Finding the biaxial strain in the (110) plane at which CdSe (zinc blende) reaches the wanted mean nearest-neighbour distance

To see where the mean nearest-neighbour distance of CdSe (zinc blende) comes to 2.6473 Å within 0.0020 Å, I varied the biaxial strain in the (110) plane and calculated each case with HSE06 in the unnamed plane-wave code. Runs are possible only at -3, -2, -1 and 0 %.

My first run, at 0 %, gave 2.6603 Å.

The value so far was too high. Since stretching a crystal usually moves its atoms apart, I knew which side to go to, and the next run at -1 % gave 2.6483 Å.

This is close enough to 2.6473 Å, and the search ended with that run.